This section records a search for the pressure that brings the mean nearest-neighbour distance of Ag3Bi2SbS6 (P-3m1) to 2.78 Å, with a tolerance of 0.01 Å. All runs use SevenNet-0 in SevenNet. Calculations are available only at the following settings: 0, 1.5, 3 and 6 GPa.

The first run, at 6 GPa, gives 2.72 Å. As the result to date is too low, and because pressure usually brings the atoms closer together, the search moves to 1.5 GPa. This gives 2.78 Å. That is within the tolerance: 1.5 GPa gives 2.78 Å, and two runs were needed in all.